### Screening crystals that contain calcium for a target formation energy

Target: a formation energy of -1.526 eV/atom, within 0.100 eV/atom, among 14 crystals that contain calcium. Each candidate is calculated with MACE-MPA-0 in MACE, one after the other. Earlier calculations provide the volume per atom for the candidates as follows.

```
candidate	structure	volume per atom (Å³)
Ca5ZnO6	Amm2	15.921
Ba7CaZr8O24	Pm-3m	15.293
CaCuTeO	Pmmm	23.121
BaCaHf2O6	Imm2	14.011
BaCaZrHfO6	I-4	14.230
Ca4Bi2O	I4/mmm	27.402
Ca2Mg2CdO5	Immm	12.233
Ca2Ag2SbAs	Pmm2	25.045
CaZn5CdNi5	P3m1	15.029
Ca2LiReO6	Fm-3m	11.647
SrCa3Ti2Pb2O12	P-4	13.184
Ca2BrN	R-3m	20.647
Sr3Ca5	I4/mmm	46.859
Ba3CaNb2O9	P6_3/mmc	16.188
```

Among crystals that contain calcium, a larger volume per atom mostly goes with a higher formation energy, according to earlier results. This guides the choice of candidates. The search starts with Ca5ZnO6, which gives -2.744 eV/atom. With the value too low, Ca2Ag2SbAs follows, with a larger volume per atom of 25.045 Å³. It yields -0.650 eV/atom. From the last two results, a linear estimate puts the target at about 21.228 Å³ in volume per atom. Among those left, Ca2BrN is nearest at 20.647 Å³, and its result is -1.504 eV/atom. The value meets the target -1.526 eV/atom within the tolerance, so this crystal is the result of the search.